A formation energy of -1.8455 eV/atom, within 0.1000 eV/atom, is wanted from one of 11 crystals that contain hafnium. Calculations with r2SCAN in VASP test the candidates one after another. We already know the mean nearest-neighbour distances from earlier calculations. They are:

| candidate | mean nearest-neighbour distance (Å) |
|---|---|
| Zr2HfO6 (I4/mmm) | 2.19 |
| HfTiSi2 (R-3m) | 2.58 |
| ZrHf2Pb3O9 (Amm2) | 2.10 |
| La2HfTe2N2 (P-6m2) | 2.59 |
| HfTa3O8 (Pmmm) | 2.03 |
| HfCo2NiSi4 (Pm) | 2.34 |
| HfO2 (P2_1/c) | 2.07 |
| Hf2TaNb2C5 (C2/m) | 2.25 |
| Hf2TiNbN4 (I-4m2) | 2.19 |
| HfTiW2Si4 (Pmm2) | 2.58 |
| Ba2SrHfTi2O9 (Cmmm) | 2.15 |

For crystals that contain hafnium, earlier results show that a larger mean nearest-neighbour distance mostly goes with a higher formation energy. This guides the choice.

The first calculation, for HfO2, gives a formation energy of -3.9293 eV/atom. Since the value is too low, the next candidate has a larger mean nearest-neighbour distance. That is HfCo2NiSi4, with 2.34 Å. Its result is -0.3557 eV/atom. A straight line through the last two results puts the target at a mean nearest-neighbour distance of about 2.23 Å. The closest remaining candidate is Hf2TaNb2C5, at 2.25 Å. It gives -0.9239 eV/atom. The last two results, joined by a straight line, point to a mean nearest-neighbour distance of about 2.10 Å. Nearest among the remaining crystals is ZrHf2Pb3O9, with 2.10 Å. Its result is -2.8225 eV/atom. That is too low. So we take a crystal with a larger mean nearest-neighbour distance: Hf2TiNbN4, at 2.19 Å. It gives -1.7800 eV/atom. The target was -1.8455 eV/atom, and this crystal meets it. We stop after five runs.